The workflow varies the biaxial strain in the (001) plane for ZnO (P4_2/mnm). It stops when the calculated band gap is within 0.01 eV of 1.21 eV. All runs use r2SCAN in the unnamed plane-wave code. Only the settings 0, +1, +2 and +3 % are available for runs.

At +2 %, the first run gives 1.12 eV.

The target is higher than this result. A second point is needed to find the direction. At 0 %, the value is 1.21 eV. This value lies within the tolerance. The search is complete after two runs.